InAlN2 (P3m1): setting the lattice parameter a by share of In replaced by Sc

We look for the share of In replaced by Sc that gives InAlN2 (P3m1) a lattice parameter a of 3.3240 Å, to within 0.0010 Å. Each run is a MACE-MPA-0 calculation in MACE. Only a limited set of settings is available. It consists of 0, 33.3, 66.7 and 100 %.

The first run, at 100 %, gives 3.3098 Å.

Because the first run sat at the end of the range and came out too low, only one side can be searched. 33.3 % is tried next. It yields 3.3294 Å.

The linear estimate from the last two runs is 52 %. Nearest to that is 66.7 %, which gives 3.3247 Å.

That is close enough to 3.3240 Å. The search stops after three runs.

The next table collects the runs described above. Their order is the order in which they were made.

<table>
<tr><th>share replaced (%)</th><th>a (Å)</th></tr>
<tr><td>100</td><td>3.3098</td></tr>
<tr><td>33.3</td><td>3.3294</td></tr>
<tr><td>66.7</td><td>3.3247</td></tr>
</table>